The task is to find, among 10 crystals of space group P6_3/mmc, a crystal with a density of 2.4 g/cm³, within 0.3 g/cm³. Each candidate is calculated in turn with revPBE+D3(BJ) in VASP. The table below gives the known mean atomic mass of each candidate.

| candidate | mean atomic mass (u) |
|---|---|
| BN | 12.41 |
| Co | 58.93 |
| WS2 | 82.65 |
| Re | 186.21 |
| Mg | 24.30 |
| MoSe2 | 84.63 |
| Si | 28.09 |
| MoS2 | 53.36 |
| GaSe | 74.35 |
| MoTe2 | 117.05 |

Earlier results for crystals of space group P6_3/mmc show that those with a higher mean atomic mass mostly have a higher density. We use this to guide the choice.

First up is MoS2. Its density is 5.4 g/cm³.

With the result above the target, the next choice is Mg, which has a lower mean atomic mass of 24.30 u. Its result is 1.9 g/cm³.

A straight line through the last two results puts the target at a mean atomic mass of about 28.45 u. Of the crystals left, Si comes nearest, at 28.09 u, and gives 2.4 g/cm³.

This crystal is the one we were looking for, and the search stops here.